Search of crystals that contain oxygen for a set value of minimum direct gap

The aim is to find which of 11 crystals that contain oxygen has a minimum direct gap of 1.98 eV, to within 0.09 eV. The minimum direct gap is calculated with LDA in Elk, one candidate at a time. Each structure had first been relaxed with rev-vdW-DF2. The search is guided by the mean atomic mass, known for all candidates and given below.

```
candidate	structure	mean atomic mass (u)
SrO	P4/nmm	51.8
Sn2OF2	C2/m	58.3
Sc2Ge2O5	P-3m1	35.0
ZnO	P4_2/mnm	40.7
SnO	P4/nmm	67.4
MgSnO2	P4mm	43.8
LiBiO2	P4mm	62.0
Zn3GeO4	R3m	41.6
ZnO	rock salt	40.7
PbO	P4/nmm	111.6
BaO	P4/nmm	76.7
```

Previous work on crystals that contain oxygen shows that a higher mean atomic mass usually goes with a larger minimum direct gap. Within crystals that contain oxygen, this serves as a guide when choosing which candidate to calculate. For Sc2Ge2O5, the first candidate, the minimum direct gap comes out at 1.00 eV. The value is too low. A crystal with a higher mean atomic mass is taken next, Sn2OF2 (58.3 u), and gives 2.50 eV. A linear estimate from the last two results places the target at a mean atomic mass of about 50.2 u. The nearest remaining candidate is SrO, at 51.8 u, which yields 3.12 eV. The value for SrO departs from the target, contrary to expectation from its mean atomic mass. Other factors play a part, and the search proceeds. Since the result exceeds the target, ZnO (P4_2/mnm) is chosen next for its lower mean atomic mass of 40.7 u. Its value is 0.72 eV. A straight line through the last two results puts the target at a mean atomic mass of about 46.5 u. Of the candidates left, MgSnO2 comes closest (43.8 u), and it gives 2.01 eV. The search ends with MgSnO2, whose value of 2.01 eV meets the target of 1.98 eV.